**Finding a crystal of chosen band gap among crystals of space group Pm**

This brief searches 16 crystals of space group Pm for a band gap of 4.34 eV within 0.10 eV. Candidates are calculated one by one with G0W0@PBE in VASP 6.6.1. The geometries used were relaxed with r2SCAN in advance. The table gives the known mean atomic mass for every candidate.

| candidate | mean atomic mass (u) |
|---|---|
| ZrWO5 | 50.72 |
| HfTi2SiO8 | 35.86 |
| Si10GeSn | 39.35 |
| Sc2ZnSnN4 | 41.25 |
| Zr2HfSiO8 | 43.08 |
| Al3GaSb2As2 | 68.00 |
| Zr3TiSe2O6 | 47.96 |
| Al2Ga4As3P3 | 54.21 |
| ScAl2GaN4 | 28.08 |
| ScAlGaInAs4 | 69.52 |
| ZnGa2SnN4 | 47.45 |
| YScAlGaN4 | 35.82 |
| ZnAl2SnN4 | 36.76 |
| ScAlGa2N4 | 33.43 |
| Sn4Te2SeS | 105.13 |
| Al3GaAs3P | 50.80 |

The choice is guided by earlier results for crystals of space group Pm: where the mean atomic mass is higher, the band gap is mostly smaller. The search starts with ScAlGaInAs4, which gives 1.25 eV. As the value is below the target, ScAl2GaN4 is chosen next for its lower mean atomic mass of 28.08 u. It yields 4.41 eV. The search ends with this crystal, which meets the target after two runs.